## Determination of the strain along [110] under uniaxial stress required for a target density in RuO2 (rutile)

The aim was to identify the strain along [110] under uniaxial stress at which RuO2 (rutile) has a density of 7.27 g/cm³, within 0.01 g/cm³. To this end, LDA calculations were carried out with VASP 6.6.1. The available settings are restricted to 0, +0.75, +1.5 and +2.25 %.

A value of 7.24 g/cm³ resulted from the initial run at +1.5 %. The value obtained so far was too low. Since stretching a crystal usually lowers its density, the search moved to 0 %, which gave 7.31 g/cm³. Linear estimation from the last two runs gives approximately +0.86 %. The calculation was therefore performed at +0.75 %, the nearest setting available, and gave 7.27 g/cm³. This is within the tolerance, and the search was therefore ended.